## Density of Ti2AlGa (P4/mmm) as a function of biaxial strain in the (001) plane

The question is at which biaxial strain in the (001) plane the density of Ti2AlGa (P4/mmm) reaches 4.91 g/cm³, within 0.01 g/cm³. We answer it with PBE calculations in GPAW. Keep in mind that the calculations are available at 0, +0.75, +1.5 and +2.25 % and at no other settings.

We start at 0 %. This gives 4.99 g/cm³.
The current value is too high, and stretching a crystal usually lowers its density. This points to +0.75 % as the next setting. The run gives 4.95 g/cm³.
From a linear estimate through the last two points, the target should be reached at roughly +1.50 %. Running at the nearest setting, +1.5 %, gives 4.91 g/cm³.
That result is close enough to the target, and the search ends.